To find where the mean nearest-neighbour distance of LaSe (rock salt) comes to 3.0006 Å, within 0.0004 Å, we vary the biaxial strain in the (001) plane and calculate each setting with PBEsol in VASP. We can compute the crystal only at 0, +0.5, +1 and +1.5 %.

Starting at +0.5 %, we get 3.0062 Å. This exceeds the target. A second setting, +1.5 %, tells us more: it gives 3.0005 Å. That meets the target of 3.0006 Å within the tolerance, so no further runs are needed.